At which share of Ga replaced by In does the mean nearest-neighbour distance of Ga3AlAs4 (Pm) reach 2.458 Å, within 0.004 Å? Calculations with PBEsol in VASP 6.6.1 answer this. Sampling is restricted to 0, 16.7, 50, 83.3 and 100 %, with nothing in between.

With 0 % as the starting point, the value is 2.450 Å. Starting from an extreme setting gave a value that was too low. That leaves settings on one side only, and 50 % comes next, with a result of 2.483 Å. By a linear estimate, the target lies at about 12 %. Running at the nearest setting, 16.7 %, yields 2.461 Å. This falls within the tolerance, so the search for 2.458 Å ends with three runs.

The table gives every run in order of execution.

| share replaced (%) | mean nearest-neighbour distance (Å) |
|---|---|
| 0 | 2.450 |
| 50 | 2.483 |
| 16.7 | 2.461 |